Longitudinal speed of sound among crystals with the antifluorite structure

The target is a longitudinal speed of sound of 3.8 km/s, within 0.1 km/s, among 11 crystals with the antifluorite structure. Each candidate is calculated in turn with CHGNet 0.3.0, using the chgnet package.

Each candidate's mean atomic mass, known beforehand, is given in the following table.

```
candidate  mean atomic mass (u)
Mg2Pd                     51.68
Mg2Ge                     40.41
Rb2S                      67.67
Al2Au                     83.64
Mg2Sn                     55.77
Ga2Au                    112.14
Rb2Te                     99.51
Mg2Cu                     37.39
Rb2Se                     83.30
Mg2Si                     25.56
Mg2Pb                     85.27
```

Within crystals with the antifluorite structure, earlier results link a higher mean atomic mass to a lower longitudinal speed of sound in most cases, which guides the choice of candidates. A first calculation, for Mg2Si, yields 5.9 km/s. Since the result exceeds the target, Rb2S follows, its mean atomic mass being higher at 67.67 u. The result is 2.6 km/s. Joining the two latest results by a straight line points to a mean atomic mass of roughly 52.36 u. Mg2Pd, with 51.68 u, is nearest among those left and yields 3.8 km/s. The search ends here, since this crystal meets the target of 3.8 km/s.